Searching crystals that contain molybdenum for a given Fermi velocity

Task: among 10 crystals that contain molybdenum, find one with a Fermi velocity of 6.148 ×10⁵ m/s, within 0.090 ×10⁵ m/s. The Fermi velocity is calculated one candidate at a time with HSE06 in the unnamed code. The crystal structures were relaxed beforehand with r2SCAN. Each candidate comes with a known mean atomic mass, as follows:

| candidate | mean atomic mass (u) |
|---|---|
| Ta3Mo (Fm-3m) | 160 |
| Ti2Mo (I4/mmm) | 64 |
| VMoN2 (P-6m2) | 44 |
| Pd2Mo (Immm) | 103 |
| MoSiC2 (R3m) | 37 |
| Hf2Mo (I4/mmm) | 151 |
| Nb2Mo (I4/mmm) | 94 |
| V2Mo (I4/mmm) | 66 |
| TiMo (P4/nmm) | 72 |
| WMo (P4/nmm) | 140 |

The choice rests on earlier results for crystals that contain molybdenum. There, the Fermi velocity is mostly higher where the mean atomic mass is higher. A first run on TiMo returns a Fermi velocity of 3.947 ×10⁵ m/s. Too low. A crystal with a higher mean atomic mass comes next: Ta3Mo, at 160 u. It gives 7.107 ×10⁵ m/s. The last two points suggest, on a straight line, a mean atomic mass of about 133 u. With 140 u, WMo is the closest remaining choice, giving 6.108 ×10⁵ m/s. With this result, the crystal sought is identified.